**Pressure and the mean nearest-neighbour distance of AlGaIn6N8 (Pm)**

The task is to locate the pressure for which the mean nearest-neighbour distance of AlGaIn6N8 (Pm) equals 2.0239 Å, with a tolerance of 0.0020 Å. All runs use PET-MAD-S 1.6 in UPET. Calculations are available only at 0, 3, 6, 9 and 12 GPa, so the question can be answered only for these settings.

A first calculation is made at 3 GPa and gives 2.0447 Å. Given that pressure usually brings the atoms closer together, and that the present value is too high, the setting 6 GPa follows. Its result is 2.0335 Å. A straight line through the last two runs reaches the target at about 8.6 GPa. The nearest available setting is 9 GPa, which gives 2.0232 Å. The result is close enough to the target value of 2.0239 Å, so the search ends after three runs.